## Searching crystals of two elements for a given minimum direct gap

This section looks for one among 10 crystals of two elements with a minimum direct gap of 5.27 eV, within 0.20 eV. Candidates are calculated one at a time with B3LYP in VASP. The geometry of each crystal was relaxed beforehand, using PBE.

The candidates and their known values of mean atomic mass are shown below.

| candidate | structure | mean atomic mass (u) |
|---|---|---|
| TiO2 | P6_222 | 27 |
| InI | CsCl type | 121 |
| BAs | zinc blende | 43 |
| AlAs | zinc blende | 51 |
| SiO2 | Fd-3m | 20 |
| InP | zinc blende | 73 |
| CsI | CsCl type | 130 |
| RbI | CsCl type | 106 |
| SiGe | zinc blende | 50 |
| SiO2 | rutile | 20 |

Among crystals of two elements, the mean atomic mass and the minimum direct gap mostly move in opposite directions. So a higher mean atomic mass points to a smaller minimum direct gap. This guides the next choice.

SiO2 (rutile) is the first candidate. Its minimum direct gap is 7.46 eV.

Since this is too high, InP is chosen next. Its mean atomic mass, 73 u, is higher. It gives 1.47 eV.

On a straight line through the last two points, the target lies at a mean atomic mass of about 39 u. BAs, with 43 u, is nearest among those left. Its result is 4.58 eV.

By a linear estimate, the target needs a mean atomic mass of about 36 u. Among the remaining crystals, TiO2 is closest (27 u). It gives 5.20 eV.

This is the crystal that was looked for. The search ends here.